A target lattice parameter a among crystals of space group Pmm2

Target: a lattice parameter a of 3.10 Å, within 0.04 Å, among 9 crystals of space group Pmm2. Candidates were calculated one by one with r2SCAN+D4 in VASP. The mean atomic mass is already known for each candidate:

```
candidate     mean atomic mass (u)
CsGaSeO                       74.4
CdHg3Te3S                    141.1
AlGaIn2As2P2                  67.3
AlInAsP                       61.9
ZnCdI2Br2                     98.6
Al7GaN8                       23.2
Mg3CdTe3S                     75.0
CdHgI2Br2                    121.1
AlGaIn2As4                    78.3
```

Going by earlier results for crystals of space group Pmm2, candidates with a higher mean atomic mass should mostly have a larger lattice parameter a, so the choice is made on that basis. Starting with Mg3CdTe3S, we obtain 4.43 Å. The result is above the target, so we moved to Al7GaN8, whose mean atomic mass is lower at 23.2 u. It gives 3.09 Å. At 3.09 Å, Al7GaN8 meets the target, and the search needed two runs.